## How the biaxial strain in the (100) plane can be chosen to give WMo (Cmmm) a set Fermi velocity

Our aim is to find the biaxial strain in the (100) plane at which WMo (Cmmm) has a Fermi velocity of 7.39 ×10⁵ m/s, within 0.02 ×10⁵ m/s. To this end we carry out a series of PBEsol calculations in VASP. We should keep in mind that runs are possible only at 0, +0.8, +1.6 and +2.4 %.

The first run, at 0 %, gives 7.76 ×10⁵ m/s. The first run was made at one end of the range of settings, and its value came out too high. Only settings on one side of it are left to try, so we turn next to +1.6 %, which gives 7.55 ×10⁵ m/s. A linear estimate from the last two runs places the target near +2.82 %. The nearest setting we can use is +2.4 %, and there the calculation gives 7.38 ×10⁵ m/s. Since this is within the tolerance of the target, the search ends at this point.